The task is to find a crystal with a formation energy of -0.18 eV/atom, within 0.02 eV/atom, among 13 crystals that contain aluminium. Calculations run one by one with PBE in VASP 6.6.1. For each candidate, the volume per atom is already known from earlier calculations. The values are:

| candidate | structure | volume per atom (Å³) |
|---|---|---|
| Al3CoNiRu | P3m1 | 12.45 |
| MgAl2PbO6 | P4/mmm | 10.64 |
| HfCrAlC | P6_3mc | 13.84 |
| SrLuAl4Ge4 | P2/m | 21.84 |
| AlBSb2 | R3m | 24.23 |
| AlCu2Pt | R-3m | 13.38 |
| Al2GaInN4 | P3m1 | 12.20 |
| Gd2Al4Ga4Co | P4/mmm | 18.36 |
| AlIn3SbAsP2 | Pmm2 | 27.82 |
| MgAl12Co16 | I-43m | 12.43 |
| Ti4Al7Co | Imm2 | 15.37 |
| La6Al16CoNi6 | Fm-3m | 17.77 |
| HfMn4Al8 | I4/mmm | 14.12 |

Known trend for crystals that contain aluminium: volume per atom and formation energy mostly rise together. The choice of candidates follows this.

First: Al2GaInN4. Result: -0.71 eV/atom. The value is too low, so the search moves to a larger volume per atom. La6Al16CoNi6 has 17.77 Å³, and its result is -0.47 eV/atom. Linear estimate from the last two results: volume per atom of about 24.50 Å³. Nearest remaining candidate: AlBSb2, 24.23 Å³. Result: 0.31 eV/atom. A straight line through the last two results puts the target at a volume per atom of about 20.17 Å³. SrLuAl4Ge4 comes nearest among those left, at 21.84 Å³. It gives -0.37 eV/atom. Search ended without a match. From the results so far and the search rule, the wanted crystal should have a volume per atom between 21.84 Å³ and 24.23 Å³. No untried candidate has a volume per atom in that range. Closest result: SrLuAl4Ge4, at -0.37 eV/atom.